**Searching crystals that contain niobium for a target Young's modulus**

The runs below search 13 crystals that contain niobium for one with a Young's modulus of 237 GPa, within 10 GPa. Candidates are taken in turn, and each is calculated with PET-MAD-S 1.6 in UPET 0.3.1.

The table below shows the formation energy of every candidate, as known from earlier calculations.

| candidate | structure | formation energy (eV/atom) |
|---|---|---|
| Nb3Al2W3 | Pmm2 | -0.1427 |
| TaNbGe4 | P2 | -0.2615 |
| Nb4Cu3 | P6/mmm | 0.0324 |
| NbW2Mo2 | Fmmm | -0.0175 |
| ZrNbSi4 | Amm2 | -0.5524 |
| Ti2NbN3 | P-3m1 | -1.7114 |
| Nb6AlGa | P-4m2 | -0.2384 |
| Nb7Mo | I4/mmm | -0.0213 |
| NbSiC2 | Pm | -0.0434 |
| Nb6BiSb | Pm-3 | -0.2020 |
| TaNb2C3 | P-6m2 | -0.5922 |
| NbAu3 | P4/mmm | -0.1113 |
| TaNbVN3 | P-6 | -1.2082 |

For crystals that contain niobium, earlier results show that the formation energy and the Young's modulus mostly move in opposite directions, with a higher formation energy usually meaning a lower Young's modulus. This pattern guided which candidates were tried.

The search begins with TaNbVN3, and the calculation gives 395 GPa.

Being above the target, this calls for a higher formation energy. The next candidate is therefore TaNbGe4, whose formation energy of -0.2615 eV/atom leads to 271 GPa.

From a straight line through the previous two points, the target should correspond to a formation energy of about -0.0019 eV/atom. The candidate nearest to this is NbW2Mo2, with -0.0175 eV/atom, which gives 242 GPa.

This crystal is the one that was looked for, and the search stopped here.